Locating a desired electron affinity among films with (001) faces that contain sulfur

Among 11 films with (001) faces that contain sulfur, one with an electron affinity of 3.83 eV, within 0.08 eV, was searched for by calculating candidates one by one with PBE in GPAW 26.7.0.

Values of the mean nearest-neighbour distance from earlier calculations are available for all candidates and are collected in the table below.

```
candidate       crystal structure                     film  mean nearest-neighbour distance (Å)
PtSiS(001)                  P2_13                    5.8 Å                               2.2517
Na3AsS4(001)              P-42_1c                   10.8 Å                               2.4568
BaAg2SnS4(001)               I222                    4.2 Å                               2.5225
SrMgS2(001)                     –  12 Å, Mg at the surface                               2.6817
TiCu4S4(001)                I-42m                   16.0 Å                               2.3086
TiS2(001)                   Fd-3m                    9.6 Å                               2.3423
CdSbS2Cl(001)                Pnma                    6.4 Å                               2.4901
PbS(001)                rock salt                   15.0 Å                               2.8540
SrPbS2(001)                     –  12 Å, Pb at the surface                               2.8647
BaSrS2(001)                     –  12 Å, Ba at the surface                               3.0305
AlGaS3(001)                  C2/m                   20.6 Å                               2.3091
```

For films with (001) faces that contain sulfur, earlier results indicate that the electron affinity is mostly smaller where the mean nearest-neighbour distance is larger. This served as a guide in the search.

With PtSiS(001) as the first candidate, the electron affinity is 4.63 eV. Next, Na3AsS4(001) was chosen for its larger mean nearest-neighbour distance of 2.4568 Å, since the previous value was too high. It yields 4.16 eV. Following the linear estimate of about 2.6008 Å for the mean nearest-neighbour distance, the next candidate was BaAg2SnS4(001) (2.5225 Å), which yields 3.81 eV. No other candidates were needed, because this crystal meets the target of 3.83 eV within the tolerance.